To find a crystal among 11 crystals of four elements with an effective electron mass of 1.40 mₑ, within 0.02 mₑ, the candidates were calculated one by one with PBE+U, using VASP 6.6.1. The crystal structures had been relaxed with PBEsol before these calculations were made. The band gap of each candidate was already known from earlier calculations and is listed below.

| candidate | band gap (eV) |
|---|---|
| Mg2Zn3CdO6 (P3m1) | 1.87 |
| KLaZnH6 (P3m1) | 1.53 |
| Zn4TeSe2S (Cm) | 1.19 |
| KYHf2O6 (I-42m) | 4.15 |
| Zn2Cd2TeSe3 (Pm) | 0.91 |
| Li2TaNbO6 (R-3) | 2.83 |
| ScZnInO4 (R3m) | 2.23 |
| NiSiBi2O6 (R3) | 2.82 |
| ZrTiPb2O6 (P4/mcc) | 2.19 |
| KZnInH6 (P-6m2) | 1.33 |
| Mg2SeSO8 (Amm2) | 3.64 |

In selecting candidates, I relied on the trend found earlier for crystals of four elements: those with a larger band gap mostly showed a larger effective electron mass.

For the first candidate, Zn2Cd2TeSe3, the calculation gave an effective electron mass of 0.09 mₑ. The result was too low. A candidate with a larger band gap was therefore chosen, KYHf2O6 at 4.15 eV, and it gave 1.39 mₑ. This crystal met the target within the tolerance, which concluded the search after two runs.